# Finding the biaxial strain in the (0001) plane at which AlN (wurtzite) reaches a target minimum optical phonon frequency

Here the task is to tune the biaxial strain in the (0001) plane until the minimum optical phonon frequency of AlN (wurtzite) is 236.9 cm⁻¹, within 0.8 cm⁻¹. The runs are done with PBEsol in GPAW. The available runs cover -2, 0, +1 and +2 %, and no other settings.

We start at 0 % and get 233.4 cm⁻¹. The value lies below the target, and one run alone does not show the direction. So we also calculate at -2 % and get 224.5 cm⁻¹. A linear estimate based on the last two runs points to about +0.8 %. We take the nearest available setting, +1 %, which gives 237.3 cm⁻¹. That meets the target of 236.9 cm⁻¹ within the tolerance, and the search ends.